The target is a surface energy of 0.375 J/m², within 0.020 J/m², among 10 films that contain cadmium. Each candidate is calculated separately with LDA in Quantum ESPRESSO 7.5.

Known values of mean nearest-neighbour distance from earlier calculations:

| candidate | crystal structure | film | mean nearest-neighbour distance (Å) |
|---|---|---|---|
| Mg2CdO3(10-10) | P-3m1 | 7.9 Å | 1.9803 |
| Cd5Te4S(11-20) | R3m | 4.5 Å | 2.6303 |
| MgZn3CdS5(11-20) | R3m | 7.7 Å | 2.2804 |
| ZnCdO2(11-20) | R3m | 6.6 Å | 1.9325 |
| CdTe(110) | zinc blende | 4.5 Å | 2.7136 |
| CdSnO3(0001) | R-3 | 4.9 Å | 2.0621 |
| MnCdTe2(11-20) | P-3m1 | 8.1 Å | 2.7903 |
| ZnCd2Te2S(010) | Imm2 | 4.3 Å | 2.5026 |
| CdHgSeS(11-20) | P3m1 | 8.4 Å | 2.4922 |
| ZnCdSe2(11-20) | R3m | 8.1 Å | 2.4267 |

The choice is guided by earlier results for films that contain cadmium: where the mean nearest-neighbour distance is larger, values of surface energy are mostly lower.

1. First comes ZnCdSe2(11-20), which gives 0.418 J/m².
2. The value is too high, so ZnCd2Te2S(010) is tried next for its larger mean nearest-neighbour distance of 2.5026 Å. It gives 0.360 J/m².

That meets the target of 0.375 J/m², and the search stops after two runs.